The aim is to find the strain along [010] under uniaxial stress at which InPO4 (Pnma) attains a minimum direct gap of 5.930 eV (tolerance 0.010 eV). Calculations with PBE0@PBE in GPAW 26.7.0 are used to answer this. The structures used here are those obtained from an earlier relaxation with r2SCAN. Calculations are available only at the following settings: -2.4, -1.2, 0, +1.2 and +2.4 %.

The search begins at 0 %, which gives 5.806 eV. Since the value is too low and the direction is not yet known, -1.2 % is tried next. The result is 5.877 eV. On a linear estimate from the last two runs, about -2.1 % is required. The run at -2.4 %, closest to this, gives 5.926 eV. The target is thereby reached within the tolerance, which ends the search after a total of three runs.

For reference, every run from the preceding account is given below in the sequence in which it was made.

```
strain (%)  minimum direct gap (eV)
0                             5.806
-1.2                          5.877
-2.4                          5.926
```